Finding the pressure that gives PbS (rock salt) the wanted volume per atom

To find the pressure that brings the volume per atom of PbS (rock salt) to 26.0 Å³, within a tolerance of 0.2 Å³, a sequence of PBE calculations was run with Quantum ESPRESSO 7.5. Only the settings 0, 2, 4 and 8 GPa are accessible to the calculations, which restricts the comparison to these points.

The first run, at 0 GPa, gives 27.1 Å³.

The result so far was too high, and since pressure lowers the volume per atom, the next run used 4 GPa, which gave 25.3 Å³.

Drawing a straight line through the last two points suggests roughly 2.4 GPa, so the run is made at the nearest setting, 2 GPa, which yields 26.1 Å³.

This value is within the tolerance of the target, so no further runs were needed, and the search was complete after three runs.

The following table gathers all of the runs just described, kept in their original sequence.

| pressure (GPa) | volume per atom (Å³) |
|---|---|
| 0 | 27.1 |
| 4 | 25.3 |
| 2 | 26.1 |